The goal is the pressure at which SiC (wurtzite) has a shortest interatomic distance of 1.874 Å, to within 0.001 Å. Each run uses LDA in the unnamed plane-wave code. Calculations can be done for -2, -1, 0, 0.9, 2.1, 4.5, 9, 15 and 30 GPa and for no other setting.

Start at 0 GPa. This gives 1.871 Å. The value so far is too low. Since pressure usually brings the atoms closer together, the next setting is -1 GPa. It gives 1.874 Å. That is within the tolerance, so no further run is needed. Total: two runs.